A screen of crystals of two elements for a chosen minimum direct gap

The task was to find a crystal with a minimum direct gap of 2.001 eV, within 0.200 eV, among 11 crystals of two elements. Calculations used PBE+D3 in CP2K, one crystal after another.

Earlier work had computed the volume per atom for all candidates. The values follow.

\begin{tabular}{lrr}
\hline
candidate & structure & volume per atom (Å³) \\
\hline
InSe & P-6m2 & 30.16 \\
CdTe & zinc blende & 35.01 \\
CsF & rock salt & 28.67 \\
InTe & P6\_3/mmc & 36.72 \\
Li3Sb & Fm-3m & 16.65 \\
LiCl & zinc blende & 20.05 \\
NaCl & rock salt & 22.92 \\
BaTe & rock salt & 43.03 \\
AgBr & rock salt & 24.06 \\
AuI & P4\_2/ncm & 32.02 \\
CeO2 & fluorite & 13.49 \\
\hline
\end{tabular}

Among crystals of two elements, a larger volume per atom had mostly gone with a smaller minimum direct gap in earlier results. We used this to choose. The search began with AgBr, which gave 2.569 eV. Too high. The next candidate needed a larger volume per atom. CsF had 28.67 Å³ and gave 5.506 eV. The value for CsF went the wrong way. Volume per atom did not explain everything. We kept searching. Since the result is too high, a candidate with a larger volume per atom was selected, namely BaTe (43.03 Å³), which gives 1.980 eV. That was within the tolerance, so this crystal was the one sought. No more crystals were tried.